For La2YScO6 (Amm2), the pressure is varied until the density comes to 6.3 g/cm³ within 0.1 g/cm³. Method: PBEsol, program: Quantum ESPRESSO. The available settings are limited to 0, 5, 10 and 15 GPa.

Run 1, at 0 GPa: 5.7 g/cm³. Result so far: too low. It is known that pressure raises the density. Accordingly, 10 GPa was run next and gave 6.1 g/cm³.

The last two runs, joined by a straight line, put the target near 15.0 GPa. At 15 GPa, the nearest available setting, 6.3 g/cm³ is obtained. This meets the target: 15 GPa, with 6.3 g/cm³, after three runs.